The change in volume per atom of Sc2ZnSi (P4/mmm) is to reach −1.356 %, within 0.200 %, by a suitable choice of pressure. Calculations with LDA in SIESTA find it. The available settings are limited to 1.5, 3, 4.5 and 6 GPa.

Run 1, at 3 GPa, gives −2.791 %. One run below the target fixes no direction, so a second is made at 1.5 GPa, giving −1.465 %. This lies within the tolerance, so the search ends after two runs.